Screening crystals of space group Cm by Young's modulus

For 11 crystals of space group Cm, a Young's modulus of 126.04 GPa is sought, within 3.00 GPa. One candidate at a time is calculated, using SevenNet-l3i5 in SevenNet.

For each candidate, volume per atom has already been calculated. The results are given in the table.

| candidate | volume per atom (Å³) |
|---|---|
| Al5NiCu | 14.50 |
| Sc3InO6 | 12.73 |
| Y2VGaO7 | 14.95 |
| GaIn5Sb4AsP | 32.39 |
| Hf2Sn2SeS7 | 24.45 |
| SiGe3Sn2 | 26.53 |
| Mg2TiSiO6 | 11.28 |
| AgSi2P3 | 19.35 |
| Sc2ZrSiO7 | 13.52 |
| Al3GaInAs5 | 24.84 |
| MgCd2Cu2HgO6 | 14.46 |

Earlier results for crystals of space group Cm show that those with a larger volume per atom mostly have a lower Young's modulus. This is used to guide the choice. The search begins with GaIn5Sb4AsP. It gives 44.55 GPa. Too low a value is found. Next comes Sc2ZrSiO7, whose volume per atom is smaller, at 13.52 Å³. The result is 99.23 GPa. The value is too low. The next candidate, Mg2TiSiO6, has a smaller volume per atom (11.28 Å³). For it, 127.80 GPa is obtained. This crystal is accordingly the one looked for, and no further crystals are examined.